We want to find the biaxial strain in the (10-10) plane at which YRu3Si2 (P6/mmm) has a strain normal to the plane of 1.06 %, give or take 0.20 %. To get there, we run PET-MAD-S 1.6 in UPET. The runs are limited to -2, -1, +1 and +2 %, with nothing in between.

Our first run is at +1 %, and it comes out at -0.92 %.
The value so far is too low, and we know that a crystal that is stretched in a plane usually gets thinner across it. That points us to -1 %, which gives 0.95 %.
That lands inside the tolerance around the target of 1.06 %, so we stop.